The task is to find the pressure at which ZrTiSi2 (Pmmm) has a Fermi velocity of 4.283 ×10⁵ m/s, to within 0.100 ×10⁵ m/s. The calculations use optB88-vdW in CP2K. The calculations can be set up for the following settings and no others: 0, 4, 8, 12 and 16 GPa.

The search begins at 0 GPa, with a result of 4.001 ×10⁵ m/s. The first result, taken at an end of the range, was too low. This leaves only one direction open. Running with 8 GPa gives 4.838 ×10⁵ m/s. The last two runs define a line that meets the target near 2.7 GPa. Running at 4 GPa, the nearest setting, gives 4.529 ×10⁵ m/s. The target of 4.283 ×10⁵ m/s falls between the results for 0 GPa and 4 GPa. These are neighbouring settings, and no setting between them is available. Neither result is close enough. The nearest is 4 GPa, with 4.529 ×10⁵ m/s, and a straight line between the two results reaches the target at roughly 2.1 GPa.